**Adjusting biaxial strain in the (001) plane to reach a target density in GeO2 (P4_12_12)**

For GeO2 (P4_12_12), the biaxial strain in the (001) plane is sought at which the density equals 3.727 g/cm³ to within 0.007 g/cm³. The density is calculated with PBE using GPAW 26.7.0. The accessible settings are limited to -2.4, -1.6, -0.8 and 0 %, and the answer is therefore confined to these values.

The initial run at 0 % returned 3.685 g/cm³. It is known that stretching a crystal usually lowers its density. As the present value is too low, the search moved to -0.8 %, which gave 3.728 g/cm³. The result agrees with the target of 3.727 g/cm³ within the tolerance, so no further runs are needed. The search took two runs. Interpolating between the runs, exactly 3.727 g/cm³ would be reached at about -0.781 %.